## Finding the strain along [010] under uniaxial stress that gives SiGeN2O (Cm) a target minimum direct gap

At what strain along [010] under uniaxial stress does the minimum direct gap of SiGeN2O (Cm) reach 3.311 eV, within 0.010 eV? We answer this with optB88-vdW calculations in VASP 6.6.1. The geometries used here come from an earlier relaxation with PBE. The settings open to us are limited to -3, -1.5, 0, +1.5 and +3 %.

Starting at 0 %, we obtain 3.267 eV.

The value lies below the target, so a second point at -3 % was calculated to fix the direction. It gives 3.401 eV.

The last two points, joined by a straight line, meet the target at about -1.0 %. We used -1.5 %, the nearest setting, which gives 3.339 eV.

Neither -1.5 % nor 0 % gets within the tolerance of the target, although 3.311 eV lies between their results and the two settings are neighbours. The nearer is -1.5 %, giving 3.339 eV. Interpolating linearly gives about -0.9 %.